This section describes how I searched 12 films that contain oxygen for an ionisation energy of 7.07 eV (within 0.10 eV), computing the ionisation energy for each candidate in turn with PBEsol in GPAW 26.7.0. For reference, the candidates and their mean nearest-neighbour distance, known from earlier calculations, are:

| candidate | crystal structure | film | mean nearest-neighbour distance (Å) |
|---|---|---|---|
| Bi2TeO2(101) | I4/mmm | 11.4 Å | 2.40 |
| GeO2(100) | rutile | 13.3 Å | 1.87 |
| YOF(0001) | R-3m | 12.5 Å | 2.28 |
| YVO4(110) | I4_1/amd | 10.1 Å | 1.80 |
| SiO2(101) | rutile | 9.0 Å | 1.70 |
| NaYSO(11-20) | P3m1 | 8.5 Å | 2.18 |
| CaSeO4(001) | I4_1/a | 11.6 Å | 1.78 |
| SnO2(001) | rutile | 4.8 Å | 1.97 |
| Ta2O5(010) | Cmmm | 19.5 Å | 1.93 |
| Ba2LaNbO6(010) | C2/m | 6.1 Å | 2.13 |
| ZrHfO4(110) | I4_1/a | 7.1 Å | 2.01 |
| Bi2SeO2(101) | I4/mmm | 7.4 Å | 2.31 |

For films that contain oxygen, earlier calculations show that the ionisation energy mostly falls as the mean nearest-neighbour distance rises: a larger mean nearest-neighbour distance usually comes with a lower ionisation energy. This guided my choice.

For the first candidate, YOF(0001), the calculation gives 6.44 eV.

The value is below the target. Moving to a smaller mean nearest-neighbour distance, I calculated Ba2LaNbO6(010), whose mean nearest-neighbour distance is 2.13 Å, and found 4.65 eV.

Against the rule of thumb, Ba2LaNbO6(010) moved the result away from the target. The mean nearest-neighbour distance evidently does not determine the outcome alone, and the search continued. Since the result falls short of the target, the next candidate has a smaller mean nearest-neighbour distance. I took SiO2(101) (1.70 Å) and obtained 7.04 eV.

That is within the tolerance of the target, and I stopped the search at this crystal.